## Search among crystals of the Cu3Au type for a target lattice parameter a

The question addressed was which of 8 crystals of the Cu3Au type would have a lattice parameter a of 4.079 Å with a tolerance of 0.020 Å. Calculations with SevenNet-l3i5 in SevenNet 0.13.0 were performed on one candidate at a time.

The candidates are listed below together with their mean atomic mass, which was known in advance.

| candidate | mean atomic mass (u) |
|---|---|
| Ni3Ge | 62 |
| Al3Rh | 46 |
| TiCo3 | 56 |
| Ni3Sn | 74 |
| CaPb3 | 165 |
| VPd3 | 93 |
| TiZn3 | 61 |
| Ni3Si | 51 |

Among crystals of the Cu3Au type, a higher mean atomic mass had been found mostly to go with a larger lattice parameter a in earlier results. The search made use of this trend.

1. The first candidate was CaPb3, whose lattice parameter a came out as 4.978 Å.
2. Being too high, the result led to the choice of Ni3Sn, a crystal with a lower mean atomic mass of 74 u, which yielded 3.725 Å.
3. A linear estimate based on the last two results gave a mean atomic mass of about 100 u. The candidate VPd3, with 93 u, was closest and resulted in 3.906 Å.

After three runs, the search was closed without a result. The rule that guided it, applied to the values already obtained, called for a mean atomic mass between 93 u and 165 u. No candidate that remained untried fell within these bounds, and the nearest value found was 3.906 Å, for VPd3.